# Setting the density of Ba2CaWO6 (I4/m) by varying the biaxial strain in the (110) plane

Which biaxial strain in the (110) plane gives Ba2CaWO6 (I4/m) a density of 6.670 g/cm³, allowing 0.020 g/cm³? The answer comes from calculations with vdW-DF, run in SIESTA. Runs can only be done at -4.5, -3, -1.5 and 0 %. Nothing in between is available.

A first run at 0 % gives a value of 6.279 g/cm³.
The value so far is too low. Since stretching a crystal usually lowers its density, the next run moves to -1.5 %, which gives 6.412 g/cm³.
The linear estimate from the last two runs puts the target near -4.4 %. We run at -4.5 %, the closest setting, and obtain 6.673 g/cm³.
This lies within the tolerance, and the search ends.